The question is at which pressure the lattice parameter c of Sc2AlP3 (P-6m2) reaches 9.26 Å, within 0.01 Å. I answer it with r2SCAN calculations in VASP. For this check, calculations are possible at 0, 2.5, 5, 7.5 and 10 GPa only, and I cannot add intermediate settings.

At 2.5 GPa the result is 9.31 Å.

It is known that pressure usually shortens the lattice parameters. The value I have is too high, so I stepped to 5 GPa on the appropriate side and obtained 9.25 Å. With 9.25 Å at 5 GPa, the target of 9.26 Å is met.